The question for H2C7S6 (P-1) is this: at which pressure does its band gap come to 0.770 eV, within 0.020 eV? Calculations with r2SCAN+D3(BJ)-ATM in the unnamed plane-wave code will tell us. We should keep in mind that runs are possible only at 0, 2, 4 and 6 GPa.

The first run, at 0 GPa, gives 1.206 eV.

A value that is too high at an end of the range tells us which way to go, since settings exist on one side only. The next step is 2 GPa, and this run gives 0.946 eV.

Fitting a straight line to the last two points, we expect the target at about 3.4 GPa, so the next run is at 4 GPa, the nearest available setting. It yields 0.805 eV.

We are moving in the right direction but have not gone far enough. Continuing to 6 GPa, we obtain 0.706 eV.

The search ends without a setting that hits the target. The results for the neighbouring settings 4 GPa and 6 GPa bracket 0.770 eV, but neither lies within the tolerance. Interpolating linearly between them, the target would be reached at about 4.7 GPa, while the closest actual result is that of 4 GPa, 0.805 eV.